Finding a suitable work function among films with (110) faces that contain selenium

This example searches 9 films with (110) faces that contain selenium for a work function of 2.464 eV, within 0.090 eV. Using VASP 6.6.1 with PBEsol, we calculate the candidates one by one. The table below lists the mean nearest-neighbour distance of each candidate, taken from earlier calculations.

```
candidate            crystal structure                    film  mean nearest-neighbour distance (Å)
CdSe(110)                    rock salt                  16.0 Å                                2.730
CuSe(110)                            –  8 Å, Se at the surface                                2.288
CdSnSe2(110)                    P4/mmm                  11.6 Å                                2.773
Cu2SeO(110)                          –   8 Å, O at the surface                                2.029
LaSe(110)                    rock salt                   6.4 Å                                2.940
Ba6Y3Nb3Se4O14(110)                  –  9 Å, Se at the surface                                2.256
Ta4SeS(110)                       P4mm                   4.7 Å                                2.566
CoNiSe4(110)                      P2/m                   8.7 Å                                2.332
LaLuSe2(110)                         –  8 Å, Lu at the surface                                2.840
```

In earlier results for films with (110) faces that contain selenium, the mean nearest-neighbour distance and the work function have mostly moved in opposite directions, so that a larger mean nearest-neighbour distance usually means a smaller work function. We follow this pattern when choosing the next candidate. The first candidate is Ta4SeS(110), with a work function of 4.075 eV. Too high. LaSe(110), with a larger mean nearest-neighbour distance of 2.940 Å, comes next. It yields 2.475 eV. With this result the search ends: this crystal is the one that was looked for.